## Dependence of the Grüneisen parameter of GaSb (zinc blende) on share of Ga replaced by Al

Calculations with PET-OMAD-S in UPET are used to identify the share of Ga replaced by Al that brings the Grüneisen parameter of GaSb (zinc blende) to 0.586, within 0.020. Only the settings 0, 25, 50, 75 and 100 % are accessible to calculation.

The first run, at 0 %, gives 0.698. A result above the target at the outermost setting leaves only one direction open for the search. The calculation proceeds to 25 %, which gives 0.662. The last two runs, joined by a straight line, indicate the target at roughly 78 %. The closest setting that can be used is 75 %, where the result is 0.467. A straight line through the last two runs reaches the target at about 44 %. The nearest available setting is 50 %, which gives 0.594. The run at 50 %, giving 0.594, satisfies the target of 0.586 after four runs.